At which strain along [100] under uniaxial stress does the band gap of GeO2 (rutile) reach 1.976 eV within 0.001 eV? Determined by calculations with LDA in CP2K 2026.2. Of all settings, only -2, -1, 0, +1 and +2 % can be used for runs.

Run 1 at 0 %: 1.980 eV. Too high, direction unknown from one run. Second run at +1 % gives 1.976 eV. That matches 1.976 eV within tolerance, and the search stops here, after two runs.